# Screening crystals of space group P3m1 by minimum direct gap

Among 11 crystals of space group P3m1, we look for one with a minimum direct gap of 2.486 eV, to within 0.100 eV. Candidates are calculated one after another with HSE06 in VASP 6.6.1. Before these calculations, the structures were relaxed with PBEsol.

Known in advance for every candidate: the mean atomic mass.

| candidate | mean atomic mass (u) |
|---|---|
| Al2Ga2AsP3 | 45.16 |
| Al2GaSb3 | 81.49 |
| Ga2InAs3 | 79.84 |
| MgZnSe2 | 61.91 |
| Be3Cd3Se5S | 65.93 |
| MgSnPbSe3 | 97.85 |
| Si5GeC6 | 23.76 |
| MgCdAsCl | 61.77 |
| Mg3ZnSe4 | 56.77 |
| ZnBe3Se4 | 51.04 |
| BePb2SeS2 | 94.42 |

Among crystals of space group P3m1, a higher mean atomic mass has mostly gone with a smaller minimum direct gap in earlier results. The search uses this as a guide.

We start with ZnBe3Se4. The result is 3.937 eV.

The last result is too high, so the next candidate has a higher mean atomic mass: Ga2InAs3, with 79.84 u. It gives 0.703 eV.

Fitting a straight line to the last two results gives a mean atomic mass of roughly 63.96 u. Of those left, Be3Cd3Se5S (65.93 u) is nearest, and its value is 2.107 eV.

From the last two results, a straight line places the target near a mean atomic mass of 62.18 u. Nearest among those left: MgZnSe2 (61.91 u). Result: 2.805 eV.

After four runs, the search stops here. The rule and the results so far place the mean atomic mass of the wanted crystal between 61.91 u and 65.93 u. No untried candidate has a mean atomic mass in that range. The closest value came from MgZnSe2, with 2.805 eV.